The question was at which share of Si replaced by Al the density of CoSiGe (P4/nmm) reached 6.329 g/cm³, within 0.020 g/cm³. I answered it with calculations using vdW-DF3-opt2 in Quantum ESPRESSO. The set of settings open to calculation was 0, 25, 50, 75 and 100 %, and nothing else.

I started at 0 %, which gave 6.407 g/cm³. The result from the first run, made at an end setting, was too high. Because no setting existed past that end, the search could only continue in one direction, and 25 % gave 6.321 g/cm³. That matched the target of 6.329 g/cm³ within the tolerance, so I stopped.